We want the band gap of GaIn3AsP3 (Cm) to be 1.52 eV, within 0.05 eV. The question is which share of In replaced by Al gives this. Calculations with r2SCAN in the unnamed plane-wave code answer it. The allowed settings are 0, 33.3, 50, 83.3 and 100 %. We cannot run a calculation at any other setting.

We start at 100 %. The result is 1.88 eV. The first run used a setting at one end of the range, and its value is too high. Only settings on one side remain. The next run uses 50 %. It gives 1.49 eV. The target of 1.52 eV is reached within the tolerance. The search ends after two runs. The exact target of 1.52 eV would lie at about 53.8 %, by interpolation between the runs.